Using PBEsol in GPAW 26.7.0, we calculate the density of 12 crystals of three elements one by one until a value of 5.10 g/cm³, within 0.20 g/cm³, is found. Below, each candidate is listed with its known mean atomic mass.

| candidate | mean atomic mass (u) |
|---|---|
| InAu4Bi (R3) | 185.28 |
| ZrGe3O8 (P2/c) | 36.43 |
| MgHg2Te3 (I-4m2) | 134.71 |
| ZrHfSi2 (Pmn2_1) | 81.47 |
| YMo4N5 (P4/mmm) | 54.27 |
| Cu3AsSe4 (I-42m) | 72.68 |
| TiAl2W (Pmmm) | 71.42 |
| ZnAg2Sn (Heusler) | 99.96 |
| TiAl8Au3 (C222) | 71.22 |
| KFeS2 (C2/c) | 39.77 |
| ScTaO4 (P-4m2) | 48.32 |
| MnNi6Pt (Fm-3m) | 75.27 |

Earlier results for crystals of three elements show that those with a higher mean atomic mass mostly have a higher density. This guides the choice of candidates.

As the first candidate, TiAl8Au3 has a density of 6.76 g/cm³.

Being above the target, the result calls for a lower mean atomic mass. The next candidate, ScTaO4 at 48.32 u, gives 7.73 g/cm³.

Against the rule of thumb, ScTaO4 leads away from the target, indicating that the mean atomic mass alone does not decide the result. We continue the search. Being above the target, the result calls for a lower mean atomic mass. The next candidate, ZrGe3O8 at 36.43 u, gives 5.27 g/cm³.

This matches the target of 5.10 g/cm³, so the search ends with this crystal.